Selection among crystals that contain aluminium by band gap

Candidates are calculated one after another until one has a band gap of 1.1 eV, within 0.1 eV. The pool holds 10 crystals that contain aluminium. The method is PBE+U in Quantum ESPRESSO. Relaxation of the structures was done separately, with PBEsol.

Already known for all candidates is the mean atomic mass. It appears in the table.

```
candidate   structure  mean atomic mass (u)
Al2CuAgSe4        I-4                 67.66
MgZnAl4O8       F-43m                 23.26
AlGaIn2O4       P-3m1                 48.79
AlGaAg2O4       P-3m1                 47.06
AlGaCu2O4       P-3m1                 35.97
AlAgSe2         I-42d                 73.20
AlFeBi2O6          R3                 59.68
Na2AlGaO4       P-3m1                 25.84
ScZnAlO4          R3m                 28.76
TaNbAl2O8        Imm2                 37.98
```

Earlier results for crystals that contain aluminium show a trend. Those with a higher mean atomic mass mostly have a smaller band gap. This guides the choice of candidate. For Al2CuAgSe4, the first candidate, the band gap is 1.3 eV. The target is lower. Hence AlAgSe2 is tried, whose mean atomic mass is higher at 73.20 u. Its value is 1.2 eV. This crystal is the one that was looked for.